Search among crystals that contain zirconium for a chosen band gap

This section describes a search among 8 crystals that contain zirconium for a band gap of 1.08 eV, within a tolerance of 0.02 eV. Each candidate was calculated in turn with HSEsol as implemented in VASP 6.6.1. Before these calculations, the structures were relaxed with a different method, HSE06+D3.

For all candidates, the mean atomic mass is already known. The values are given in the following table.

```
candidate  structure  mean atomic mass (u)
ZrSeS           P2/m                 67.42
ZrS2       CdI2 type                 51.78
ZrSe2           R-3m                 83.06
Zr2SeS3        P-3m1                 59.60
ZrHfSe6          P-1                 92.94
Zr2Se3S        P-3m1                 75.24
ZrSe2      CdI2 type                 83.06
ZrSe3         P2_1/m                 82.03
```

The choice is guided by earlier results for crystals that contain zirconium: those with a higher mean atomic mass mostly have a smaller band gap.

For the first candidate, ZrS2, the calculation yields a band gap of 1.72 eV. This is too high, so the next candidate should have a higher mean atomic mass. We chose ZrSe2 (R-3m), with a mean atomic mass of 83.06 u, which gives 0.87 eV. The linear estimate based on the last two results is a mean atomic mass of about 75.33 u. We therefore calculated Zr2Se3S, whose mean atomic mass of 75.24 u is the closest among those left, and obtained 1.03 eV. This is too low, so the next candidate should have a lower mean atomic mass. We chose ZrSeS, with a mean atomic mass of 67.42 u, which gives 1.07 eV. This crystal is the one we were looking for, and the search ends here.